### Screening sulfur vacancies for a given defect formation energy

The aim is to find, among 15 sulfur vacancies, a crystal whose defect formation energy is 3.327 eV to within 0.070 eV. The defect formation energy was computed with PBE+D3(BJ) in VASP, one candidate at a time.

From earlier calculations, the maximum shift of a host atom of each candidate is known. We list these values here.

| candidate | crystal structure | defect | max. shift of a host atom (Å) |
|---|---|---|---|
| NbW3SeS7 | P3m1 | S vacancy (site 5 of 7), cell of 35 atoms | 0.0 |
| WMoSeS3 | P3m1 | S vacancy (site 2 of 6), cell of 35 atoms | 0.0 |
| In4Se3S | P3m1 | S vacancy, cell of 31 atoms | 0.3 |
| NbWSeS3 | P3m1 | S vacancy (site 2 of 3), cell of 23 atoms | 0.0 |
| HfSnSe3S | P3m1 | S vacancy, cell of 23 atoms | 0.1 |
| TaWS4 | P-3m1 | S vacancy (site 1 of 4), cell of 35 atoms | 0.4 |
| W2Mo2Se5S3 | Pm | S vacancy (site 1 of 3), cell of 23 atoms | 0.1 |
| ZrMoTeS3 | P3m1 | S vacancy (site 1 of 6), cell of 35 atoms | 1.5 |
| WMo3S8 | Pmm2 | S vacancy (site 2 of 4), cell of 23 atoms | 0.0 |
| Ti2Se3S | P3m1 | S vacancy, cell of 23 atoms | 0.2 |
| Hf2SeS3 | P3m1 | S vacancy (site 2 of 3), cell of 23 atoms | 0.1 |
| TaNb3S8 | P2/m | S vacancy (site 1 of 4), cell of 23 atoms | 0.3 |
| Mo2SeS3 | P3m1 | S vacancy (site 1 of 3), cell of 23 atoms | 0.0 |
| Mo2TeSe2S | P2_1/m | S vacancy, cell of 23 atoms | 0.1 |
| Sb2S3 | R-3m | S vacancy (3-fold site), cell of 34 atoms | 0.1 |

Among sulfur vacancies, a larger maximum shift of a host atom mostly goes with a lower defect formation energy, according to earlier results. This guides which candidate to try next.

We started with the S vacancy in HfSnSe3S, which gives 4.344 eV. This is above the target, so we turned to the S vacancy in TaWS4, whose maximum shift of a host atom of 0.4 Å is larger. Its result is 3.213 eV. The result falls short of the target, which points to a crystal with a smaller maximum shift of a host atom. For the S vacancy in In4Se3S, with 0.3 Å, the value is 2.611 eV. Here the rule of thumb does not hold: the S vacancy in In4Se3S moves the result away from the target. Other factors besides the maximum shift of a host atom evidently matter, and the search continues. Since the result is too low, we moved to a smaller maximum shift of a host atom and calculated the S vacancy in Ti2Se3S (0.2 Å), obtaining 3.353 eV. This crystal is the one we were looking for, and the search ends here.